Finding the strain along [11-20] under uniaxial stress at which Pb5Te4Se (R-3m) reaches a given band gap

In this exercise we look for the strain along [11-20] under uniaxial stress at which Pb5Te4Se (R-3m) has a band gap of 0.78 eV, within 0.03 eV. The calculations are done with LAK in VASP. The calculations were done on structures relaxed beforehand with a separate method, PBEsol. In this exercise the calculations can be carried out only at the settings -4.5, -3, -1.5 and 0 %, so the answer must be chosen from among these values.

At 0 %, the starting point, the result is 1.09 eV. With the first setting taken from one end of the range, the value it gives is too high, and so the search can only continue in one direction. Moving on to −3 %, we obtain 0.77 eV. This falls within the tolerance, and with it the search ends after two runs in all.